Goal: find the biaxial strain in the (11-20) plane at which Co2RuSi6 (P-3m1) has a density of 5.570 g/cm³, within 0.007 g/cm³. We use LDA calculations in the unnamed plane-wave code. Values are available at -1, 0, +1 and +2 %. Other settings have no entries.

Run 1 is at +1 %. The result is 5.466 g/cm³.

So far the result is too low. We know that stretching a crystal usually lowers its density. This points to -1 %, which gives 5.569 g/cm³.

The result is within the tolerance, so no further run is needed.